For Sr2MgReO6 (Fm-3m), the aim is a mean nearest-neighbour distance of 2.090 Å, within 0.003 Å, and the quantity to be varied is the pressure. The calculations were carried out at the PET-OMat-S level in UPET. Calculations are, however, available only at 0, 5, 10 and 20 GPa, so the answer must be drawn from these settings alone.

At 0 GPa, the calculation yields 2.123 Å. 10 GPa is the setting taken next. The reasoning is straightforward: the value is at present too high, and pressure usually brings the atoms closer together. At 10 GPa the calculation gives 2.089 Å.

This falls within the tolerance, and the search concludes after two runs. By interpolation, the setting that gives precisely 2.090 Å is about 9.71 GPa.